Finding the pressure that gives HfNiSi (half-Heusler) its wanted density

At which pressure does the density of HfNiSi (half-Heusler) reach 9.748 g/cm³, within 0.040 g/cm³? Calculations with PBEsol in GPAW answer this. The available runs use 0, 4, 8 and 16 GPa, and nothing lies in between.

A first run at 0 GPa returns 9.344 g/cm³. The current result is too low. Since pressure raises the density, the next run moves to 4 GPa, which gives 9.559 g/cm³. Drawing a straight line through the last two results, we expect the target at about 7.5 GPa. The closest setting we can use is 8 GPa, which yields 9.759 g/cm³. The search ends here, since the result matches 9.748 g/cm³ within the tolerance.